For GaIn3Te4 (I422), the lattice parameter c should reach 7.091 Å, within 0.006 Å. The pressure needed is found with PBE in GPAW. Calculations are available only at 0, 0.5, 1 and 1.5 GPa.

Starting at 0 GPa, the value is 7.172 Å. 1 GPa comes next and gives 7.104 Å. It was chosen because the value so far is too high and pressure usually shortens the lattice parameters. The target is still further on, so 1.5 GPa comes next. It gives 7.075 Å. No setting meets the target of 7.091 Å. It lies between the results for 1 GPa and 1.5 GPa, and the closer of these is 1 GPa with 7.104 Å. Linear interpolation places the target near 1.22 GPa.